At which share of Ag replaced by K does AgCl (rock salt) reach a transverse speed of sound of 1.135 km/s, to within 0.050 km/s? This is settled by PBEsol calculations run in Quantum ESPRESSO 7.5. Runs can be done at 0, 25, 75 and 100 % only.

At 75 %, the first calculation returns 1.975 km/s.

That is too high, and one run does not show which way to move, so a second run goes at 100 %. It gives 2.218 km/s.

The last step moved away from the target, so the search turns to 0 % on the opposite side, with 1.149 km/s.

Close enough to 1.135 km/s. Done after three runs.